# Finding the strain along [100] under uniaxial stress that sets the volume per atom of Al2Ga4As3P3 (Pm)

At which strain along [100] under uniaxial stress does the volume per atom of Al2Ga4As3P3 (Pm) reach 22.383 Å³, within 0.020 Å³? PET-OMat-S calculations in UPET are used to find out. Runs are available only at 0, +1.2, +2.4 and +3.6 %.

The search starts at 0 %, where the value is 22.243 Å³.

The last result is too low. Given that stretching a crystal usually gives it more volume, the search continues with +1.2 %. The result there is 22.391 Å³.

This is within the tolerance, and the search ends.

Interpolation gives about +1.14 % as the setting for exactly 22.383 Å³.